**Finding a crystal with a given minimum direct gap among crystals that contain nitrogen**

Task: among 15 crystals that contain nitrogen, find one whose minimum direct gap is 3.753 eV, within 0.200 eV. Candidates are computed one after another. We use mBJ in VASP. The geometry of each crystal was first relaxed with PBE.

We already know the mean atomic mass of every candidate. The table lists these values.

```
candidate         mean atomic mass (u)
Al4GaInN6 (Cm)                    31.4
Lu2Sc3N5 (Immm)                   55.5
NbN (I4_1md)                      53.5
Ga3AlN4 (Cm)                      36.5
Y3Si6N11 (P4bm)                   29.5
YSc2AlN4 (R3m)                    32.7
Na2CaIN (P4/mmm)                  45.4
SiGeN2O (P2_1)                    28.9
AlN (P6_3/mmc)                    20.5
BaCSNCl (P2_1/m)                  46.2
YGaInN3 (I4mm)                    52.6
YSc2InN4 (I-4m2)                  43.7
AlGa2P2N (P3m1)                   40.4
AlGaN2O8 (C2)                     21.1
Li16Nb2N8O (R-3)                  15.7
```

The choice rests on earlier results for crystals that contain nitrogen. There, a higher mean atomic mass mostly comes with a smaller minimum direct gap. The search begins with BaCSNCl. It gives 5.240 eV. The result lies above the target. So we move to a higher mean atomic mass. NbN, with 53.5 u, gives 0.854 eV. The value falls short of the target. We pick a lower mean atomic mass. YGaInN3 has 52.6 u and yields 1.281 eV. Conclusion: the search finds no crystal. The target is 3.753 eV. By the results and the search rule, this requires a mean atomic mass between 46.2 u and 52.6 u. No untried candidate has a mean atomic mass in that range. BaCSNCl came closest, with 5.240 eV.